**Choice of strain along [001] under uniaxial stress for a target volume per atom in Nb6AsP5 (Cm)**

For Nb6AsP5 (Cm), the volume per atom is to be brought to 16.36 Å³, within 0.01 Å³, by choice of strain along [001] under uniaxial stress. Each run is a calculation with PBE in GPAW. Admissible settings: -1, 0, +1 and +2 %. No intermediate values can be computed.

The search begins at 0 %, where the value is 16.25 Å³.

With the value too low, the next setting is chosen on the side indicated by physics: stretching a crystal usually gives it more volume. This gives +2 %, with the result 16.36 Å³.

The result lies within the tolerance, and the search stops here, after two runs.